We want the minimum direct gap of HfSiC2 (P6_3mc) to come to 1.54 eV, within 0.03 eV, and ask which strain along [11-20] under uniaxial stress achieves this. The answer comes from HSE06@PBE calculations in GPAW. Before these calculations, the structures were relaxed with a different method, PBEsol. The choice is restricted to -3, -1.5, 0, +1.5 and +3 %, since these are the only settings at which a run can be made.

At 0 %, the starting point, the result is 1.84 eV.

The value is too high, but from one run we cannot tell the direction. So we try −3 %, which gives 1.53 eV.

This result lies within the tolerance, which completes the search.

An exact value of 1.54 eV would lie, by interpolation, at about −2.90 %.